## Effective hole mass of Zr3PtS8 (R-3m) as a function of biaxial strain in the (11-20) plane

Question: at which biaxial strain in the (11-20) plane does the effective hole mass of Zr3PtS8 (R-3m) reach 0.602 mₑ, within 0.007 mₑ? The answer is obtained from r2SCAN calculations in VASP. Structures: relaxed with PBE prior to the calculations reported here. Calculations are available only at -3, -2, -1 and 0 %.

At 0 %, the calculation yields 0.694 mₑ.
Run 1 was placed at a boundary setting and returned a value above the target. All remaining candidates lie on one side of it. The next run, at −2 %, returned 0.599 mₑ.
This meets the target within the tolerance. No further runs were made.
Interpolation between the runs puts the exact value of 0.602 mₑ at about −1.94 %.